## On the choice of pressure for a given density of Pt2Ge (P6_3/mmc)

At what pressure does Pt2Ge (P6_3/mmc) attain a density of 18.0 g/cm³, to within 0.1 g/cm³? Calculations with PBEsol in VASP 6.6.1 are used to answer this. Within this study, a crystal can be evaluated at 0, 5, 10 and 15 GPa only.

A first calculation is made at 0 GPa and returns 16.7 g/cm³. The result up to this point is too low. Given that pressure raises the density, the setting 5 GPa is examined next. It gives 17.2 g/cm³. According to a linear estimate based on the last two runs, the target should be met at about 13.0 GPa. At 15 GPa, the nearest setting that can be used, the result is 18.0 g/cm³. This is within the tolerance around the target, and no further runs are needed. The search required three runs in total.